The task is to find the share of Ag replaced by Pd that brings the volume per atom of Ag (fcc) to 15.5 Å³ within 0.1 Å³. I use PET-MAD-S 1.6 in UPET for each run. The settings available to me are 0, 25, 50, 75 and 100 %, and nothing in between.

I start at 50 %, which gives 16.1 Å³. Too high. I need a second run to see which way to move, and at 25 % I obtain 16.7 Å³. I draw a straight line through the last two results. It meets the target near 75 %, so I run at 75 %, the closest setting, and get 15.5 Å³. This is within the tolerance, so the search ends here after three runs.